The question addressed here is what thickness of a film with (100) faces gives Si3GeC2 (I-4m2) a surface energy of 1.55 J/m², to within 0.02 J/m². Each step is a calculation with PBEsol, carried out in GPAW. The available settings are limited to 4.9, 6.5, 8.1 and 9.8 Å.

Run 1 is at 8.1 Å and gives 1.32 J/m². The result is under the target, but one run alone gives no direction. At 6.5 Å, the value is 1.36 J/m². The last step went in the right direction but not far enough, so the next run is at 4.9 Å, further on. It gives 1.54 J/m². This is within the tolerance of the target, so the search ends here.